Determination of the share of As replaced by P at which ZrAs2 (Pnma) attains a target volume per atom

The share of As replaced by P at which the volume per atom of ZrAs2 (Pnma) reaches 18.73 Å³, within 0.10 Å³, was sought by calculations at the PBEsol level with VASP 6.6.1. For this search, computations are limited to the settings 0, 37.5, 50, 87.5 and 100 %.

The first run, at 50 %, gave 17.48 Å³. With the value below the target and only one run available, a second point was required. At 87.5 %, 16.60 Å³ was obtained. As the last step was in the wrong direction, 37.5 %, on the other side, was tried next. The result was 17.74 Å³. The target was approached but not reached. The setting was therefore advanced to 0 %, which gave 18.66 Å³. This lies within the tolerance, and the search is ended.